Sought: a crystal, out of 16 crystals that contain caesium, whose band gap is within 0.30 eV of 4.48 eV. Method: GLLB-SC. Program: GPAW. One candidate per run. Lattice parameters and atomic positions come from an earlier relaxation with PBEsol. Known mean atomic mass of the candidates:

| candidate | mean atomic mass (u) |
|---|---|
| CsAsF6 (R-3) | 40.23 |
| Cs2TeCl6 (Fm-3m) | 67.35 |
| Cs2TeBr6 (Fm-3m) | 96.98 |
| Cs2HgS2 (Pbam) | 106.11 |
| CsScF4 (I-4m2) | 42.31 |
| Cs2PtCl6 (Fm-3m) | 74.84 |
| CsCl (rock salt) | 84.18 |
| CsSnBr3 (cubic perovskite) | 98.27 |
| Cs2NaYBr6 (Fm-3m) | 85.71 |
| Cs2AgAsCl6 (Fm-3m) | 66.13 |
| Cs2CuBiCl6 (Fm-3m) | 75.10 |
| Cs2InAgF6 (Fm-3m) | 60.25 |
| CsPbI3 (cubic perovskite) | 144.16 |
| Cs2TeI6 (Fm-3m) | 128.31 |
| Cs2AgSbF6 (Fm-3m) | 60.94 |
| Cs3Bi (Fm-3m) | 151.93 |

Among crystals that contain caesium, a higher mean atomic mass mostly goes with a smaller band gap, according to earlier results. The choice of the next candidate follows this trend.

First, CsCl is calculated, giving 9.33 eV. This is too high, so a crystal with a higher mean atomic mass is next: CsPbI3, with a mean atomic mass of 144.16 u. It gives 2.18 eV. From the last two results, a linear estimate places the target at a mean atomic mass of about 124.87 u. The candidate nearest to this is Cs2TeI6, with a mean atomic mass of 128.31 u. It gives 2.11 eV. The rule fails for Cs2TeI6, whose result is further from the target. The mean atomic mass is not all that counts. Since the result falls short of the target, the search turns to Cs2HgS2, whose mean atomic mass is lower, at 106.11 u. Its result is 4.46 eV. This crystal satisfies the tolerance for the target value 4.48 eV, which ends the search after four runs.